This section looks for the biaxial strain in the (0001) plane that gives NaBeSb (P6_3/mmc) a mean nearest-neighbour distance of 2.6931 Å, allowing a tolerance of 0.0020 Å. The calculations were carried out with r2SCAN in GPAW. In practice, runs were possible at the following settings and no others: -2.4, -1.6, -0.8 and 0 %.

The first run, at 0 %, gives 2.7097 Å.

It is known that stretching a crystal usually moves its atoms apart. As the result up to this point was too high, this pointed towards −1.6 %, which gave 2.6783 Å.

A linear estimate based on the last two runs gives about −0.85 %. The nearest available setting is −0.8 %, and there the result is 2.6940 Å.

Since this is within the tolerance, the search stopped at this point, having taken three runs.

For reference, every run is summarised in the following table in the order it was performed.

```
strain (%)  mean nearest-neighbour distance (Å)
0                                        2.7097
−1.6                                     2.6783
−0.8                                     2.6940
```